How to set the strain along [010] under uniaxial stress so that MgSn2O5 (Cmcm) reaches a chosen mean nearest-neighbour distance

To find the strain along [010] under uniaxial stress that brings the mean nearest-neighbour distance of MgSn2O5 (Cmcm) to 2.029 Å (within 0.001 Å), I ran a series of PBEsol calculations with GPAW. For this one, runs can be done at -1, 0, +1 and +2 % and nowhere in between.

A first calculation at 0 % comes out at 2.019 Å.

At this point the result is too low. The physics helps here: stretching a crystal usually moves its atoms apart. So +2 % is the sensible next step, and it returns 2.029 Å. The result is within the tolerance around the target, which ends the search after two runs.